The question addressed here is what shear strain between [110] and [001] gives C (diamond) a minimum direct gap of 4.78 eV, allowing a deviation of 0.04 eV. It is answered by calculations with PBEsol in VASP 6.6.1. Runs can be carried out at 0, +1.5, +3 and +4.5 % and at no other settings.

At 0 %, the initial calculation yields 5.56 eV. With the first run at the outermost setting and its value too high, only settings on the opposite side are left to consider. The next run, at +1.5 %, gives 5.32 eV. Fitting a straight line to the two most recent points suggests about +4.9 %. The closest setting that can be used is +4.5 %, where the result is 4.80 eV. This agrees with the target of 4.78 eV within the tolerance, and the search ends after three runs.

The following table gives all runs described above, in the order in which they were made.

\begin{tabular}{lr}
\hline
strain (\%) & minimum direct gap (eV) \\
\hline
0 & 5.56 \\
1.5 & 5.32 \\
4.5 & 4.80 \\
\hline
\end{tabular}